**Finding the pressure at which Ga2AsP (R3m) reaches the wanted lattice parameter a**

I wanted to find the pressure at which Ga2AsP (R3m) has a lattice parameter a of 3.8871 Å (tolerance 0.0020 Å), so I ran CP2K with LDA at several settings. Of all the settings, only 0, 0.5, 1, 1.5 and 2 GPa are open to me for runs.

Starting at 0 GPa, I got a value of 3.8963 Å.

The value so far was too high. Since pressure usually shortens the lattice parameters, I knew which side to go to, and the next run at 1 GPa gave 3.8807 Å.

The last two runs, joined by a straight line, point to about 0.59 GPa. I went with 0.5 GPa, the closest I could do, which gave 3.8884 Å.

Close enough to the target, so I stopped here.